Thickness of a hydrogen-capped film with (100) faces as a control on the band gap of SiGe (Pmma)

For SiGe (Pmma), we search for the thickness of a hydrogen-capped film with (100) faces that yields a band gap of 0.96 eV within 0.07 eV, running PBE calculations in VASP. We restrict the runs to 4, 7.9, 11.9 and 15.8 Å, and no intermediate settings are computed.

Starting at 4 Å, we find 2.13 eV. With the first run at the edge of the range and its value too high, every remaining candidate lies on one side. The search turns to 11.9 Å and obtains 1.01 eV. This value, 1.01 eV at 11.9 Å, meets the target, and the search stops.